# Search among sulfur-doped crystals for a given substitution energy

Among 11 sulfur-doped crystals, one with a substitution energy of 2.529 eV, within 0.200 eV, is to be found. Candidates are calculated one at a time with PBE in CP2K. The candidates and their distance to the site's neighbours, taken from earlier calculations:

| candidate | crystal structure | defect | mean distance to neighbours (Å) |
|---|---|---|---|
| In3AsPN | P3m1 | S-doped, cell of 24 atoms | 2.7428 |
| Ge2SnTe2Se | P3m1 | S-doped, cell of 24 atoms | 2.5386 |
| Al2SbAs | P-4m2 | S-doped, cell of 32 atoms | 2.5217 |
| Ga3AsP2 | P3m1 | S-doped, cell of 24 atoms | 2.5154 |
| La4BiSb3 | Pm-3m | S-doped, cell of 32 atoms | 3.1575 |
| Ta2NbN3 | P-6m2 | S-doped, cell of 24 atoms | 2.3501 |
| Si5GeN8 | Pm | S-doped, cell of 28 atoms | 2.2181 |
| Al3SbAs2 | I-4m2 | S-doped, cell of 30 atoms | 2.4707 |
| OsSe2 | Pa-3 | S-doped, cell of 24 atoms | 2.4502 |
| HfTaPtSe6 | – | S-doped, sheet, cell of 27 atoms | 2.4868 |
| Y2PCl3 | P4/mmm | S-doped, cell of 24 atoms | 2.8216 |

The choice was guided by earlier results for sulfur-doped crystals: where the distance to the site's neighbours is larger, the substitution energy is mostly lower. The search starts with S-doped Ga3AsP2, for which a substitution energy of 0.398 eV is obtained. Since the last value falls short of the target, a candidate with a smaller distance to the site's neighbours is chosen. S-doped Si5GeN8 (2.2181 Å) gives 4.365 eV. The last two results, joined by a straight line, point to a distance to the site's neighbours of about 2.3557 Å. Nearest among those left is S-doped Ta2NbN3 (2.3501 Å), which gives 2.488 eV. This crystal is the one sought, and the search ends.